Si3N4 (P6_3/m): finding the strain along [1-100] under uniaxial stress that gives a chosen band gap

Which strain along [1-100] under uniaxial stress puts the band gap of Si3N4 (P6_3/m) at 4.25 eV, within 0.01 eV? Calculations with PBE in the unnamed plane-wave code settle it. Runs are only available at -3, -2, -1 and 0 %.

First run at −3 %, result 4.08 eV. Since the starting run used an extreme setting and fell short, everything left lies on one side of it. −1 % is next and gives 4.20 eV. A straight line through the last two runs reaches the target at about −0.2 %. The nearest available setting is 0 %, which gives 4.25 eV. That is close enough, so the search stops after three runs.